Suppose we want a crystal with an ionisation energy of 5.5 eV, give or take 0.2 eV, among 15 films that contain calcium. We calculate the ionisation energy of the candidates one by one with PBEsol, using the unnamed plane-wave code.

We begin with what earlier calculations tell us: the mean nearest-neighbour distance of every candidate, shown in the table below.

| candidate | crystal structure | film | mean nearest-neighbour distance (Å) |
|---|---|---|---|
| SrCaTe2(110) | P4/mmm | 19.4 Å | 3.1862 |
| CaCuP(11-20) | P6_3/mmc | 4.0 Å | 2.3937 |
| Ca2NCl(11-20) | R-3m | 10.9 Å | 2.4262 |
| CaF2(010) | Pnma | 3.6 Å | 2.2192 |
| CaSO4(001) | Cmcm | 10.5 Å | 1.6231 |
| Ca6Pb4S5F10(11-20) | – | 10 Å, Pb at the surface | 2.3742 |
| CaLi2SiO4(100) | I-42m | 10.0 Å | 1.7907 |
| Ca2VN3(001) | C2/c | 5.7 Å | 1.9446 |
| Ca2BrCl3(11-20) | P-6m2 | 11.8 Å | 2.6396 |
| SrCaCu2P2(11-20) | P-3m1 | 4.0 Å | 2.4133 |
| Ca4As2O(100) | I4/mmm | 9.0 Å | 2.5485 |
| CaRu2O6(11-20) | P-31m | 5.2 Å | 1.8639 |
| CaO2(010) | C2/c | 3.5 Å | 1.7257 |
| Ca2SnO4(100) | Pbam | 11.5 Å | 2.1292 |
| CaAgSb(010) | Pnma | 9.1 Å | 2.8395 |

Our choice was guided by earlier results for films that contain calcium, which show that those with a larger mean nearest-neighbour distance mostly have a lower ionisation energy.

Our first choice is CaLi2SiO4(100), with a calculated ionisation energy of 6.9 eV. That lies above the target, so we move to Ca2SnO4(100), which has a larger mean nearest-neighbour distance of 2.1292 Å. The calculation gives 5.6 eV. That matches the target of 5.5 eV, and so this crystal is the one sought. The search took two runs in total.